The question here is which of 16 zirconium-doped crystals has a change in volume per atom of -0.94 %, within 0.10 %, where the change in volume per atom is calculated with SevenNet-0+D3(BJ) in SevenNet one candidate at a time. From previous calculations we already know the distance to the site's neighbours of each candidate. These values are listed here.

| candidate | crystal structure | defect | mean distance to neighbours (Å) |
|---|---|---|---|
| HfSeS | P-3m1 | Zr-doped, cell of 24 atoms | 2.5779 |
| K2TaNbO6 | R3m | Zr-doped, cell of 40 atoms | 2.1035 |
| YScInN3 | P3m1 | Zr-doped, cell of 24 atoms | 2.3028 |
| HfNb3O6 | R-3 | Zr-doped, cell of 40 atoms | 2.1202 |
| InAs | zinc blende | Zr-doped, cell of 54 atoms | 2.5890 |
| YScTa2O8 | P2 | Zr-doped, cell of 48 atoms | 2.1521 |
| LuTa2InO8 | P2 | Zr-doped, cell of 48 atoms | 2.1413 |
| InSe | P-6m2 | Zr-doped, cell of 32 atoms | 2.6221 |
| Hf2SiGeO8 | I-4 | Zr-doped, cell of 24 atoms | 2.2169 |
| SrSnO3 | Pnma | Zr-doped, cell of 40 atoms | 2.1034 |
| Hf3SeS5 | P3m1 | Zr-doped, cell of 36 atoms | 2.5675 |
| BaSrTi2O6 | Imm2 | Zr-doped, cell of 40 atoms | 2.0876 |
| LiNbO3 | R3c | Zr-doped, cell of 40 atoms | 2.1099 |
| ScIn3N4 | Pm-3m | Zr-doped, cell of 32 atoms | 2.2877 |
| LiTaO3 | R3c | Zr-doped, cell of 40 atoms | 2.1013 |
| HfTiPb2O6 | Pmm2 | Zr-doped, cell of 40 atoms | 2.1088 |

For zirconium-doped crystals, earlier results suggest that the distance to the site's neighbours and the change in volume per atom mostly move in opposite directions, so those with a larger distance to the site's neighbours tend to have a smaller change in volume per atom. This guides the choice. For Zr-doped Hf3SeS5, the first candidate, the calculation yields 0.14 %. Because the result is too high, we choose Zr-doped InAs next, whose distance to the site's neighbours of 2.5890 Å is larger. Its value is -0.18 %. That is too high, so a crystal with a larger distance to the site's neighbours is next: Zr-doped InSe, whose distance to the site's neighbours is 2.6221 Å. It gives -0.88 %. That matches the target of -0.94 % closely enough, and this crystal is the one the search was after.